This search goes through 9 crystals that contain silicon to find one with a maximum zone-centre phonon frequency without LO shift of 486.80 cm⁻¹ within 20.00 cm⁻¹. Candidates are calculated one by one using PBEsol in the unnamed code.

The table below lists the volume per atom of each candidate, taken from earlier calculations.

| candidate | structure | volume per atom (Å³) |
|---|---|---|
| TiSi3O8 | C2/m | 8.5 |
| SiGe3 | P-3m1 | 22.0 |
| NbMoSi4 | C2/m | 13.9 |
| SiGe2SnO8 | Cmm2 | 9.7 |
| CoNi3Si3Ge | Pm | 12.0 |
| V3MoSi2 | Fmm2 | 13.3 |
| SiSnAs2 | I-42d | 23.1 |
| Pt4SiGe | P4/mmm | 15.9 |
| ZrTa2NbSi2 | Fmm2 | 16.5 |

For crystals that contain silicon, earlier results suggest that the volume per atom and the maximum zone-centre phonon frequency without LO shift move in opposite directions: a larger volume per atom mostly means a lower maximum zone-centre phonon frequency without LO shift. The choice of candidate follows this rule. For Pt4SiGe, the first crystal we try, the result is 391.83 cm⁻¹. That is too low, so we move to a crystal with a smaller volume per atom: NbMoSi4, at 13.9 Å³. It gives 395.38 cm⁻¹. The value is below the target, so we go to a smaller volume per atom. CoNi3Si3Ge, with 12.0 Å³, gives 417.10 cm⁻¹. We are below the target. The next crystal, SiGe2SnO8, has a smaller volume per atom (9.7 Å³) and gives 832.78 cm⁻¹. After four runs, the search ends without a match. Going by the results so far and the rule we used to choose candidates, the crystal we want should have a volume per atom between 9.7 Å³ and 12.0 Å³, but none of the untried candidates falls in that range. The closest result was the one for CoNi3Si3Ge, at 417.10 cm⁻¹.